# Locating the pressure at which Al10WMo (P312) attains a target lattice parameter c

At which pressure does the lattice parameter c of Al10WMo (P312) come to 8.7857 Å, within 0.0100 Å? This question is addressed by r2SCAN calculations performed with VASP. Runs are available exclusively at 0, 4, 8, 12 and 16 GPa, and no intermediate settings were examined.

An initial run at 0 GPa yields 8.8290 Å. The result to date is too high. It is established that pressure usually shortens the lattice parameters, so the search continues with 4 GPa, for which a value of 8.7565 Å is obtained. Although the results for the adjacent settings 0 GPa and 4 GPa enclose the target of 8.7857 Å, neither is sufficiently close. The search therefore ends without a match, the best result being 8.7565 Å for 4 GPa. Interpolating linearly gives an estimate of roughly 2.4 GPa.